A target density among crystals that contain silicon

We search 13 crystals that contain silicon for a density of 6.1 g/cm³, within 0.2 g/cm³, calculating one candidate at a time with PET-MAD-S 1.6 in UPET 0.3.1.

For each candidate, the mean atomic mass is known in advance, as the following table shows.

| candidate | mean atomic mass (u) |
|---|---|
| Si5Ge6Pb (Cm) | 65.3 |
| K6SiTe (Pmmm) | 48.8 |
| MoSiC (I4mm) | 45.3 |
| Si3Ge2SnN8 (Cc) | 32.9 |
| Ca2Si3C (R32) | 29.4 |
| Ca2Si3Pb3 (P-4m2) | 98.3 |
| SiSn2Pb5 (P3m1) | 162.7 |
| WSiSn2O8 (R3m) | 48.1 |
| ZrMoSi2 (R-3m) | 60.8 |
| ZrTaSiC (R3m) | 78.1 |
| Si7GeC8 (P3m1) | 22.8 |
| Y6Tl2SiC (Fm-3m) | 98.2 |
| SiGe (NiAs type) | 50.4 |

Earlier results for crystals that contain silicon show that those with a higher mean atomic mass mostly have a higher density, and we use this to guide the choice of the next candidate. For the first candidate, Si3Ge2SnN8, the calculation gives 4.6 g/cm³. The result is too low, so we pick ZrMoSi2, which has a higher mean atomic mass of 60.8 u. Its calculation gives 5.8 g/cm³. The linear estimate from the last two results is a mean atomic mass of roughly 67.8 u. Among those left, Si5Ge6Pb, at 65.3 u, is nearest, and its calculation gives 4.7 g/cm³. The result for Si5Ge6Pb does not follow the expected trend and lies further from the target. So the mean atomic mass is not all that counts, and the search goes on. Since the result is below the target, we turn to a crystal with a higher mean atomic mass, namely Y6Tl2SiC (98.2 u). It gives 6.1 g/cm³. We have therefore found the crystal in question and can stop here.